Here the question is which of 10 sheets that contain molybdenum reaches an electron affinity of 5.6 eV, within 0.1 eV. We answer it by calculating one candidate after another with r2SCAN+D3(BJ) in GPAW.

Earlier calculations supply the band gap for all candidates, and the table below lists them.

```json
[
  {"candidate": "WMo3S8", "form": "single layer", "band gap (eV)": 1.779},
  {"candidate": "MoS2", "form": "single layer", "band gap (eV)": 1.749},
  {"candidate": "MoTeSe", "form": "single layer", "band gap (eV)": 1.378},
  {"candidate": "WMo2Se6", "form": "single layer", "band gap (eV)": 1.579},
  {"candidate": "MoTe4Br", "form": "single layer", "band gap (eV)": 1.293},
  {"candidate": "WMoTe2S2", "form": "3 layers", "band gap (eV)": 1.134},
  {"candidate": "W2MoSe2S4", "form": "single layer", "band gap (eV)": 1.786},
  {"candidate": "ZrMo2O8", "form": "single layer", "band gap (eV)": 3.671},
  {"candidate": "Mo2Se3S", "form": "2 layers", "band gap (eV)": 1.138},
  {"candidate": "WMoS4", "form": "single layer", "band gap (eV)": 1.821}
]
```

Earlier results for sheets that contain molybdenum show that those with a larger band gap mostly have a larger electron affinity, and this guides the choice of the next candidate. First in line is W2MoSe2S4, with a calculated electron affinity of 4.0 eV. The value lies below the target, and ZrMo2O8, with a larger band gap of 3.671 eV, comes next. The calculation yields 5.5 eV. With this result, the search has found the crystal it looks for.